Picking a crystal from crystals that contain zinc by its band gap

One of 13 crystals that contain zinc is wanted with a band gap of 1.84 eV, within 0.10 eV. Candidates are calculated one at a time with B3LYP, using VASP. The geometry of each crystal came from an earlier relaxation with PBEsol, a method other than the one used for the values here. What is known beforehand is the mean atomic mass of each crystal, listed in the table below.

```
candidate           mean atomic mass (u)
Mg2Zn2Te3Se (Pm)                      80
Mg2ZnS3 (P-3m1)                       35
ZnIn2Te4 (I-4)                       115
K4ZnP2 (R-3m)                         41
ZnSiN2 (Pna2_1)                       30
ZnPtF6 (R-3)                          47
ScZnInO4 (R3m)                        41
MgZnGe2O4 (Pm)                        37
Zn2SeS (P-4m2)                        60
Zn3Te2Se (I-4m2)                      88
ZnSnO3 (R3c)                          46
ZnCd2Te2Se (I-4m2)                   104
Zn2FeH6 (Fm-3m)                       21
```

For crystals that contain zinc, previous calculations show that those with a higher mean atomic mass usually have a smaller band gap, and the search makes use of this trend.

First in line is Mg2Zn2Te3Se, with a calculated band gap of 2.13 eV. Since the value is above the target, the search moves to a crystal with a higher mean atomic mass, namely Zn3Te2Se (88 u), which gives 2.38 eV. Zn3Te2Se breaks the rule of thumb by moving away from the target, so more than the mean atomic mass must be at work. The search continues nonetheless. Being too high, the result points towards a higher mean atomic mass, so ZnCd2Te2Se is tried next. Its mean atomic mass is 104 u, and it yields 1.80 eV. This result is close enough to the target of 1.84 eV, which makes this crystal the one sought.